One candidate at a time, calculations with MS2 in VASP determine the formation energy until one of 11 crystals of space group I-4m2 gives −3.1224 eV/atom within 0.1000 eV/atom.

The candidates and their known mean atomic masses are as follows.

\begin{tabular}{lr}
\hline
candidate & mean atomic mass (u) \\
\hline
TiWO4 & 49.3 \\
Si3Ge5Sn2 & 68.5 \\
AlIn2As3 & 80.2 \\
TaWO4 & 71.5 \\
NbWO4 & 56.8 \\
ZrPtRuSi2 & 88.7 \\
Y2VAsO8 & 36.0 \\
HfTiSi2O8 & 34.2 \\
VWO4 & 49.8 \\
HfSi2SnO8 & 40.1 \\
HfPtRuSi2 & 106.2 \\
\hline
\end{tabular}

In earlier results for crystals of space group I-4m2, the formation energy is mostly higher when the mean atomic mass is higher. The candidates are chosen with this in mind.

1. Starting with AlIn2As3, the search obtains −0.3367 eV/atom.
2. The value is too high, so HfTiSi2O8, with a lower mean atomic mass of 34.2 u, comes next and gives −3.1485 eV/atom.

The crystal therefore fits the target, which ends the search.